To find which of 11 crystals of three elements reaches an effective hole mass of 1.799 mₑ within 0.060 mₑ, calculations with SCAN in VASP are made candidate by candidate.

The band gap of each candidate is known from earlier calculations and is listed below.

```
candidate,band gap (eV)
LiTaO3 (R3c),4.44
YAlN2 (R-3m),1.06
Na2PtF6 (P-3m1),2.95
Si2SnC3 (I-4m2),1.40
CaMg2Se3 (P-3m1),2.88
InAlN2 (P3m1),1.33
YScN2 (P4/mmm),0.43
GaBN2 (R3m),3.34
B4PN3 (P-43m),2.16
Al3BN4 (Cm),4.53
In5BN6 (P31m),0.38
```

For crystals of three elements, earlier results indicate that the effective hole mass is mostly larger where the band gap is larger. The search uses this as a guide.

Calculated first, B4PN3 gives 0.413 mₑ. The value falls short, so the choice falls on a larger band gap: LiTaO3 (4.44 eV) yields 1.810 mₑ. Since this is within the tolerance of the target value, this crystal is the one that was looked for, found after two runs.